Finding the strain along [010] under uniaxial stress that gives Si5GeC4 (Imm2) a chosen volume per atom

The task is to find the strain along [010] under uniaxial stress at which Si5GeC4 (Imm2) has a volume per atom of 11.88 Å³, within 0.01 Å³. Calculations with PBEsol, run in GPAW, provide the answer. The available runs cover -3, -2, -1 and 0 % and nothing in between.

The search opens at 0 %, where the result is 11.92 Å³. So far the result is too high, and stretching a crystal usually gives it more volume. That points the search toward -1 %, where the value becomes 11.88 Å³. This result falls inside the tolerance, and the search stops here.